Among 15 crystals of space group P6/mmm, the one with an elastic constant C13 of 126.7 GPa, within 4.0 GPa, was sought. The elastic constant C13 was calculated for one candidate at a time at the SevenNet-0 level with SevenNet.

Values of the formation energy are available from earlier calculations for all candidates and are collected in the following table.

```
candidate	formation energy (eV/atom)
NaPt3C	0.04
CdFe	0.37
AlB2	-0.07
ThCu2H2	-0.30
NaAlPt3	-0.62
NbFe6Sn6	-0.01
ThNi2H2	-0.42
SrScCu10	-0.09
Zn4CuRu	-0.09
SrPt6B2	-0.51
CaPt6B2	-0.54
Mn3CdGe2	0.00
TiB2	-1.10
YbPd5	-0.44
MgB2	-0.15
```

For crystals of space group P6/mmm, earlier results indicate that the elastic constant C13 is mostly lower when the formation energy is higher. This relation was applied in selecting the candidates. A value of 75.8 GPa was obtained for the first candidate, SrScCu10. A crystal with a lower formation energy was required, since the result was too low. For NaAlPt3, with -0.62 eV/atom, the calculation yielded 82.5 GPa. This result is too low, so a crystal with a lower formation energy was chosen next: TiB2, whose formation energy is -1.10 eV/atom. It gave 151.2 GPa. The search did not yield the wanted crystal. According to the rule followed and the results collected, its formation energy should lie between -1.10 eV/atom and -0.62 eV/atom. No candidate that remains untried has a formation energy in this interval. The closest result was obtained for TiB2, for which 151.2 GPa was computed.